Which thickness of a film with (010) faces gives GaInAs2 (Cm) an ionisation energy of 4.962 eV, within 0.006 eV? We find out by calculation with PBEsol in VASP 6.6.1. Runs are available only at 4.1, 6.2, 8.3 and 10.4 Å.

We begin at 8.3 Å. The result is 4.943 eV. Too low so far. We cannot yet tell which way to move. The second run, at 4.1 Å, yields 5.160 eV. One result at 4.1 Å and one at 8.3 Å enclose the target. The next setting, 6.2 Å, lies in between. It yields 4.959 eV. The result is close enough to 4.962 eV. The search is complete after three runs.